### Search among crystals that contain titanium for a target Young's modulus

This entry searches 8 crystals that contain titanium for a Young's modulus of 41.1 GPa within 9.0 GPa. Each candidate is calculated in turn with PW91 in SIESTA 5.4.2.

The table lists the formation energy of every candidate, taken from earlier calculations.

```
candidate         structure  formation energy (eV/atom)
TiIrO4                 Cmmm                     −1.9835
TiZn                   R-3m                     −0.0417
Li4Zr3Ti               I4mm                      0.0991
BaCaTi2O6              P4mm                     −3.3590
SrTi2PbO6             Fm-3m                     −2.9669
TiWCN                   R3m                     −0.8420
BaTiO3     cubic perovskite                     −3.3031
Li2ZrTi                Imma                      0.1044
```

Within crystals that contain titanium, earlier data link a higher formation energy with a lower Young's modulus in most cases. This guides the choice, and the rule is not applied beyond crystals that contain titanium. First candidate: BaTiO3, giving 274.3 GPa. Above target, so a higher formation energy is needed. TiWCN, at −0.8420 eV/atom, gives 421.8 GPa. TiWCN does not follow the rule of thumb, and the formation energy evidently is not all that matters. The search goes on. The next candidate, Li2ZrTi, has a higher formation energy of 0.1044 eV/atom and gives 43.2 GPa. This crystal is the one that was looked for. No further candidates are checked.